The aim is to find, among 9 crystals of space group I-4 that contain tellurium, one with an effective electron mass of 0.494 mₑ (tolerance 0.020 mₑ). Each candidate is calculated in turn with PBEsol in VASP.

The band gap of each candidate is known from earlier calculations and listed below.

```
candidate    band gap (eV)
Li2AlInTe4            1.76
Ga2HgTe4              0.72
AlInAg2Te4            0.57
ZnAg2SiTe4            0.59
Li2AlGaTe4            1.66
AlCdAgHgTe4           0.49
NaGa2AgTe4            0.71
MgZnCd2Te4            1.17
LiIn2CuTe4            0.64
```

Earlier results for crystals of space group I-4 that contain tellurium show that those with a larger band gap mostly have a larger effective electron mass, which guides the choice.

The search begins with LiIn2CuTe4, at 0.083 mₑ. Below the target, hence Li2AlInTe4 next, whose band gap of 1.76 eV is larger. Result: 0.485 mₑ. That is within tolerance. This crystal is the one looked for, and the search ends.